Our question is which of 10 crystals that contain gallium has a minimum direct gap equal to 2.213 eV, within a tolerance of 0.100 eV. We answer it by calculating one candidate at a time, with G0W0@PBEsol in VASP 6.6.1. All structures had been relaxed beforehand, using LDA.

For every candidate the mean atomic mass is already known, as listed in the following table.

| candidate | mean atomic mass (u) |
|---|---|
| Ga4AsP3 (P-4m2) | 55.8 |
| GaAlAs2 (R3m) | 61.6 |
| Ga3SbAsP (Imm2) | 72.8 |
| GaIn2N3 (P-3m1) | 56.9 |
| AlGaIn2O6 (P-6m2) | 42.2 |
| LiGaO2 (P4/mmm) | 27.2 |
| AlGaO3 (R3c) | 28.9 |
| GaP (wurtzite) | 50.3 |
| GaAlSb2 (P-4m2) | 85.1 |
| GaInN2 (P-4m2) | 53.1 |

Within crystals that contain gallium, earlier results show that the minimum direct gap is mostly smaller when the mean atomic mass is higher. This observation guides the choice that follows. For the first run we choose LiGaO2, and obtain 3.580 eV. Since the value is too high, the next candidate should have a higher mean atomic mass. We take AlGaIn2O6 (42.2 u) and find 4.105 eV. Contrary to the rule of thumb, AlGaIn2O6 moves the result away from the target. We should keep in mind that other factors besides the mean atomic mass play a part. We are above the target, so we look for a higher mean atomic mass. The choice falls on GaAlAs2, with 61.6 u, which gives 1.838 eV. From a straight line through the last two results we estimate a mean atomic mass of about 58.4 u. The best match among the remaining crystals is GaIn2N3 (56.9 u), for which we find 1.546 eV. The result for GaIn2N3 has moved away from the target, contrary to the rule of thumb. This shows that the mean atomic mass is not the only factor that matters. Since the value is too low, the next candidate should have a lower mean atomic mass. We take GaP (50.3 u) and find 2.231 eV. With this result we have found the crystal we were looking for, and no further candidates need to be examined.